The question was which of 11 crystals that contain zirconium had a mean nearest-neighbour distance of 2.1853 Å, within 0.0200 Å. We calculated the mean nearest-neighbour distance one candidate at a time, with MACE-MPA-0 in MACE.

We already had the mean atomic mass of all candidates. Here it is.

| candidate | mean atomic mass (u) |
|---|---|
| ZrNiSi4 (R-3m) | 43.71 |
| Ba3Zr2O7 (I4/mmm) | 58.87 |
| LuZr2AlO7 (Imma) | 45.13 |
| ZrGa2PbO6 (R32) | 53.39 |
| CaZrTiPbO6 (F-43m) | 48.24 |
| ZrMo2N3 (Cmc2_1) | 54.19 |
| Zr2Hf2CN3 (P-3m1) | 74.18 |
| ZrWO5 (C2) | 50.72 |
| Zr2HfSiO8 (Cmmm) | 43.08 |
| Zr4CoHg (I422) | 104.07 |
| ZrHfTiN3 (I4mm) | 59.93 |

Earlier results for crystals that contain zirconium showed a pattern. Those with a higher mean atomic mass mostly had a larger mean nearest-neighbour distance. This guided the choice.

The search began with ZrWO5, which gave 1.9256 Å. The result was below the target. We chose Zr2Hf2CN3, whose mean atomic mass was higher at 74.18 u. It gave 2.3017 Å. From the last two results, a straight line pointed to a mean atomic mass near 66.92 u. We took ZrHfTiN3, whose mean atomic mass was 59.93 u. It gave 2.1957 Å. That result lay within the tolerance. This was the crystal looked for, found after three runs.